We have 10 crystals that contain nitrogen to choose from. We want one with a mean nearest-neighbour distance of 2.1753 Å, give or take 0.0100 Å. Each candidate is calculated in turn with PBEsol in VASP 6.6.1. Here is the mean atomic mass of each candidate. These values are already known.

```
candidate           mean atomic mass (u)
InB2N3 (C2/m)                         30
Zr2WMoN4 (Cm)                         65
Li5MoAsPN (Pmmm)                      28
Hf2N (rutile)                        124
Ta2NbWMo2C3N3 (Cm)                    76
ZrNb3C2N2 (Pm)                        53
Sc5AlN6 (P4/mmm)                      28
Al3Ga3PN5 (P1)                        33
Nb4CN3 (Cmmm)                         53
Ta4CN3 (Cmmm)                         97
```

Earlier results give us a rule of thumb for crystals that contain nitrogen. When the mean atomic mass is higher, the mean nearest-neighbour distance is mostly larger too. This guides which candidate we try.

1. We begin with Al3Ga3PN5 and get 1.9422 Å.
2. This is too low, so we go to a crystal with a higher mean atomic mass. That is Ta2NbWMo2C3N3, with 76 u. Its result is 2.1603 Å.
3. That is too low. So next we pick a crystal with a higher mean atomic mass: Ta4CN3, at 97 u. It gives 2.1728 Å.

This is the crystal we were looking for.